### Finding the pressure that gives AgAu4Pd (P-6m2) its desired change in volume per atom

At which pressure does the change in volume per atom of AgAu4Pd (P-6m2) reach -3.333 %, within 0.200 %? Calculations with PBEsol in GPAW are used to answer this question. Within this study, a crystal can be computed at 3, 6, 9 and 12 GPa only.

An initial run is made at 12 GPa, and it gives -6.101 %. The search began at the very edge of the available settings, and that first result fell short. The next step was therefore 6 GPa, and it produced -3.362 %. The value is acceptably close to -3.333 %, and no further runs are required.